The strain along [0001] under uniaxial stress at which CdZnS2 (P3m1) reaches a given mean nearest-neighbour distance

To find the strain along [0001] under uniaxial stress at which CdZnS2 (P3m1) has a mean nearest-neighbour distance of 2.411 Å (within 0.001 Å), calculations were run with PET-OMat-S using UPET. Calculations exist at -3.6, -2.4, -1.2 and 0 %. Settings in between were not run.

At 0 %, the first calculation gives 2.413 Å. The current value is too high, and stretching a crystal usually moves its atoms apart. The search therefore moves to -2.4 %, which gives 2.403 Å. One of the runs at -2.4 % and 0 % is above the target and the other below, so -1.2 % is tried next. It gives 2.408 Å. Between the neighbouring settings -1.2 % and 0 %, the result passes through the target of 2.411 Å. Neither of the two results is within the tolerance, however, so no setting is accepted. The closest result comes from 0 % and is 2.413 Å. A linear estimate places the target at about -0.5 %.